Calculations with MACE-MPA-0 in MACE were used to find the biaxial strain in the (100) plane at which FeB (Pnma) has a volume per atom of 8.026 Å³, within 0.020 Å³. The accessible settings are restricted to -2.4, -1.2, 0, +1.2 and +2.4 %.

At 0 %, the first calculation gave 7.807 Å³.

So far the result is too low. It is known that stretching a crystal usually gives it more volume. The search therefore moves to +1.2 %. There the value is 7.911 Å³.

A straight line through the last two runs reaches the target at about +2.5 %. The nearest available setting is +2.4 %, which gave 8.019 Å³.

This meets the tolerance. In total, the search required three runs.